We want to find the biaxial strain in the (10-10) plane that brings the density of ZrHfCN (R3m) to 10.37 g/cm³, with a tolerance of 0.03 g/cm³, using PBEsol calculations in VASP 6.6.1. We are restricted to the settings -3.6, -2.4, -1.2 and 0 %, and no other runs can be performed.

Starting at 0 %, we find 10.19 g/cm³. So far the value is too low. Since stretching a crystal usually lowers its density, the next setting should lie on the side that corrects this, and we therefore try -2.4 %, which gives 10.55 g/cm³. The straight line through the two latest runs meets the target at about -1.2 %. Taking the nearest available setting, -1.2 %, we find 10.37 g/cm³. Since this is close enough to the target of 10.37 g/cm³, no further runs are needed.